The question here is which share of Pd replaced by Re brings the density of states near the Fermi level of Pd (fcc) to 0.6 states/eV per atom within 0.1 states/eV per atom. It is answered with HISS calculations in the unnamed plane-wave code. The choice is limited to 0, 3.7, 6.25 and 12.5 %, because runs were possible only at these settings.

Starting at 0 % gives a value of 1.3 states/eV per atom. With the first run at the limit of the range and its value too high, only the settings on the far side were left to try. 3.7 % came next and gave 1.0 states/eV per atom.

A straight line through the last two runs reaches the target at about 8.6 %. The nearest available setting is 6.25 %, which gives 0.8 states/eV per atom. The last step went the right way but not far enough, so the next run is at 12.5 %, further on. It gives 0.6 states/eV per atom. The difference from the target is within the tolerance, and the search was complete after four runs.